Goal: a mean nearest-neighbour distance of 1.8652 Å for Si3Ge3N8 (Imm2), within 0.0006 Å, by tuning the biaxial strain in the (001) plane. Calculations: PET-OMat-S+D3(BJ) in UPET 0.3.1. For this, I am restricted to runs at 0, +1, +2 and +3 %.

Run 1 at 0 %: 1.8547 Å. So far the result is too low. I know that stretching a crystal usually moves its atoms apart, so the next setting to try was +1 %. It gave 1.8622 Å. Still short of the target after a step the right way. I tried +2 %, further on: 1.8649 Å. This is within tolerance, so the search ends after three runs.